The question here is at which number of layers the band gap of BN (P-6m2) reaches 4.260 eV, within 0.020 eV. Calculations with PBEsol in FLEUR are used to answer it. Before these calculations, the structures were relaxed with rev-vdW-DF2. Only the settings 1, 2, 3 and 4 layers can be used for the calculations.

The first run, at 2 layers, gives 4.382 eV. The value is above the target. With only one run it is not yet clear which direction lowers it, so the next run is at 3 layers, which gives 4.320 eV. The value approached the target without reaching it, so the next run moves on to 4 layers. It gives 4.252 eV. This meets the tolerance, and no further runs are needed.